For Ti3NbSi2Ge2 (Pmmm) we set out to find the strain along [001] under uniaxial stress at which its transverse strain reaches 0.9 %, within 0.1 %, by calculation with PBEsol in GPAW. Our runs are restricted to -2, -1, +1 and +2 %, which means any answer must come from among these points.

We began at +2 % and obtained -0.8 %. The value obtained so far was too low, and since a crystal that is stretched in one direction usually shrinks across it, the search moved to -1 %, which gave 0.4 %.

A linear estimate from the latest two points places the target at roughly -2.2 %, and the run at the nearest setting, -2 %, returned 0.9 %. That is close enough to the target of 0.9 %, and no further runs were needed.